We want a mean nearest-neighbour distance of 1.9300 Å for GaAlN2 (P3m1), within 0.0010 Å. The setting to change is the biaxial strain in the (0001) plane. All runs are PET-OMat-S calculations in UPET 0.3.1. The choice is limited to -1.6, -0.8, 0, +0.8 and +1.6 %. A run at a setting in between is not possible.

The first setting is −0.8 %. It gives 1.9192 Å. From physics we know that stretching a crystal usually moves its atoms apart. The current value is too low, so we move to +0.8 %. The result is 1.9306 Å. It is within the tolerance. So two runs were enough to reach the target. To hit 1.9300 Å exactly, the setting would be about +0.716 %, interpolated between the runs.